Calculations with SevenNet-l3i5 in SevenNet were made one candidate at a time to find which of 10 crystals of four elements had a density of 7.6 g/cm³, with a tolerance of 0.2 g/cm³. The table below lists the mean atomic mass of the candidates, which was known before the search began.

```
candidate   structure  mean atomic mass (u)
MgTeH2O5         C2/c                    26
BaSrRu2O6        Amm2                    52
HfNbVSi6           P2                    55
Ga2In2As3P        R3m                    78
YSc2AlN4         P2/m                    33
Si4GeSnO12         C2                    28
La2TiNiO6       Fm-3m                    48
ZrNbSi2O8       I-4m2                    31
TiAl3Ni3W         R3m                    61
Zr2ZnInNi        Cmmm                    84
```

Earlier results for crystals of four elements had shown that those with a higher mean atomic mass mostly had a higher density, and this guided the choice.

A first calculation, for La2TiNiO6, gave a density of 6.6 g/cm³. Too low a value led to TiAl3Ni3W, whose mean atomic mass of 61 u was higher. The calculation gave 7.5 g/cm³. This crystal was therefore the one sought, and the search ended after two runs.